Searching films that contain oxygen for a chosen ionisation energy

Among 9 films that contain oxygen, find one with an ionisation energy of 2.4 eV to within 0.2 eV. Each candidate needs its own PBEsol+U calculation in SIESTA 5.4.2. Structural relaxation was done first, with PBEsol, not with the method used for the values here. Each candidate's band gap is already known from earlier work. Here they are.

| candidate | crystal structure | film | band gap (eV) |
|---|---|---|---|
| MgTi2O5(001) | Cmcm | 10.0 Å | 2.75 |
| HfTiO4(100) | Pmn2_1 | 7.8 Å | 4.17 |
| Li2MnO2(0001) | P-3m1 | 10.5 Å | 1.89 |
| Cs2CuAuO2(010) | C2/m | 11.6 Å | 1.35 |
| TiSnO4(100) | Pmn2_1 | 7.7 Å | 1.43 |
| BaSrTiSnO6(100) | I-4 | 11.3 Å | 2.45 |
| ZrTiO4(010) | P2/c | 5.1 Å | 3.91 |
| TiO2(110) | P4_2/mnm | 6.5 Å | 2.67 |
| AlCuO2(100) | Pna2_1 | 7.8 Å | 1.59 |

Among films that contain oxygen, a larger band gap mostly goes with a higher ionisation energy. We use this to choose the next candidate.

1. We begin with TiO2(110). It gives 7.4 eV.
2. The result is above the target. We move to Cs2CuAuO2(010), with a smaller band gap of 1.35 eV. Its result is 2.3 eV.

This crystal meets the target of 2.4 eV. The search is complete.